The question is at which biaxial strain in the (001) plane the density of Cu3Ag3Sn2 (Pmm2) reaches 9.699 g/cm³, within 0.006 g/cm³. I answered it with PBEsol calculations in GPAW. Only the following settings are available for the runs: -0.75, 0, +0.75 and +1.5 %.

A first calculation at +0.75 % comes out at 9.621 g/cm³.
The value so far is too low. Since stretching a crystal usually lowers its density, the next setting to try is -0.75 %, and that gives 9.699 g/cm³.
That meets the target within the tolerance, and the search ends here.